## Tuning TiSi (Cmmm) to a wanted minimum optical phonon frequency by varying the strain along [010] under uniaxial stress

The question is at which strain along [010] under uniaxial stress the minimum optical phonon frequency of TiSi (Cmmm) reaches 145.13 cm⁻¹, within 3.00 cm⁻¹. I answered it with PBEsol calculations in VASP 6.6.1. Only the following settings are available for the runs: -3, -1.5, 0, +1.5 and +3 %.

I started at −1.5 %, which gives 159.79 cm⁻¹. Too high, but a single run doesn't show the trend. A second run at +1.5 % gives 131.34 cm⁻¹. The linear estimate through the last two runs is about 0.0 %. Running the nearest setting, 0 %, gives 145.29 cm⁻¹. That meets the target within the tolerance, and the search ends here.